Finding the biaxial strain in the (100) plane that gives GaCuTeSe (Cc) the wanted mean nearest-neighbour distance

Question: at which biaxial strain in the (100) plane does GaCuTeSe (Cc) reach a mean nearest-neighbour distance of 2.4926 Å, to within 0.0020 Å? The answer comes from PBE calculations run in GPAW 26.7.0. The available runs cover -1, 0, +1 and +2 %, and nothing in between or beyond.

The first run, at -1 %, gives 2.4796 Å. So far the result is too low. We know that stretching a crystal usually moves its atoms apart, so the search moves to 0 %. That run gives 2.4925 Å. This is close enough to the target of 2.4926 Å, and the search ends after two runs.